Which crystal, of 13 crystals that contain fluorine, reaches an electronic permittivity of 3.376, within 0.040? Candidates are calculated singly with PBEsol in VASP. Each candidate's band gap is already known from earlier calculations, as listed below.

```
candidate,structure,band gap (eV)
Cd3Br4F2,I4/mmm,1.71
Sr4Cl7F,P-43m,4.90
YF3,R-3c,7.33
RbZnF3,cubic perovskite,3.64
CsCdF3,cubic perovskite,3.19
KZnF3,cubic perovskite,3.62
KNa2TlF6,Fm-3m,3.42
Cs2AlAgF6,Fm-3m,3.36
Mg3ZnF8,Pmmm,5.30
Rb2SiF6,Fm-3m,7.27
CaHF,half-Heusler,4.53
SrPbF4,P4/mmm,4.13
LiMgAlF6,P312,7.66
```

For crystals that contain fluorine, earlier results link a larger band gap to a lower electronic permittivity in most cases, which helps pick the next candidate. The search starts with RbZnF3, which gives 2.545. That is too low, so the next candidate has a smaller band gap: Cd3Br4F2, at 1.71 eV. It gives 3.367. This is the crystal that was looked for, so the search ends.